Looking through crystals that contain magnesium for the formation energy we are after

The goal is a formation energy of -0.83 eV/atom, within 0.09 eV/atom. The candidates are 14 crystals that contain magnesium. We compute them one by one using WC in SIESTA. Earlier calculations already give the mean nearest-neighbour distance for each candidate. The table shows them.

| candidate | mean nearest-neighbour distance (Å) |
|---|---|
| MgZn3O4 (Pm-3m) | 2.13 |
| LuMg2 (P6_3/mmc) | 3.23 |
| YMg2 (P6_3/mmc) | 3.25 |
| Mg3As2P4 (P-43m) | 2.53 |
| Mg2ZnAl3Sb3Te3 (Cm) | 2.69 |
| Mg2Zn3Cd3O8 (Pm) | 2.01 |
| MgTl (CsCl type) | 3.16 |
| MgCd3O4 (Pm) | 2.10 |
| Mg2ZrSnO6 (P4/mmm) | 2.18 |
| MgSiO3 (C2/m) | 1.79 |
| MgGa2Se4 (I-4) | 2.47 |
| KMg3ZnAsO3 (Amm2) | 2.11 |
| LiMg2Pd (Heusler) | 2.79 |
| Mg2SeS (P3m1) | 2.51 |

Among crystals that contain magnesium, earlier results link the two properties. A larger mean nearest-neighbour distance mostly comes with a higher formation energy. That guides the next choice.

The search begins with YMg2. Its formation energy is 0.03 eV/atom. Too high. We move to Mg2ZnAl3Sb3Te3, whose mean nearest-neighbour distance is smaller at 2.69 Å. That gives -0.36 eV/atom. The last two results define a straight line. That line reaches the target near a mean nearest-neighbour distance of 2.02 Å. So we take Mg2Zn3Cd3O8, at 2.01 Å, and get -1.63 eV/atom. Use the last two results for a linear estimate. It gives a mean nearest-neighbour distance near 2.44 Å. The best match left is MgGa2Se4, at 2.47 Å, which gives -0.79 eV/atom. That is close enough to the target. This crystal is the one, and it took four runs to find.